Our aim was to tune the biaxial strain in the (010) plane until the density of TaNbP2 (C2) came within 0.010 g/cm³ of 8.789 g/cm³. All runs were done in GPAW with PBE. The runs were limited to -1, -0.5, 0, +0.5 and +1 %, so no other settings were available to us.

We started at 0 % and got 8.746 g/cm³.

Since stretching a crystal usually lowers its density and our value was too low, it made sense to try -0.5 % next. That run gave 8.794 g/cm³.

This meets the target of 8.789 g/cm³ within the tolerance, which ends the search.

Interpolated from our runs, the setting for exactly 8.789 g/cm³ is about -0.448 %.